Among 8 crystals of space group I-4m2 that contain phosphorus, one with a basal-plane lattice thermal conductivity at 300 K of 64.60 W/(m K) is wanted. Results within 1.00 W/(m K) count as a match. The basal-plane lattice thermal conductivity at 300 K comes from PET-MAD-S 1.6 calculations in UPET, done for one candidate after another. Earlier calculations provide the transverse speed of sound of all candidates. These values are listed below.

```
candidate  transverse speed of sound (km/s)
Al2GaAsP2                             3.656
GaB2P3                                5.396
GaIn2P3                               2.857
Ga2InAsP2                             2.866
Al3AsP2                               3.988
Al2GaAs2P                             3.319
Al2GaP3                               4.041
GaIn2As2P                             2.449
```

We use a trend to guide the search. For crystals of space group I-4m2 that contain phosphorus, earlier results link a higher transverse speed of sound to a higher basal-plane lattice thermal conductivity at 300 K in most cases.

1. The first crystal to be calculated is Ga2InAsP2. It gives 32.65 W/(m K).
2. This is too low. The next choice is Al3AsP2, which has a higher transverse speed of sound of 3.988 km/s. Its result is 64.18 W/(m K).

The result lies within the tolerance. This crystal is the answer, found after two runs.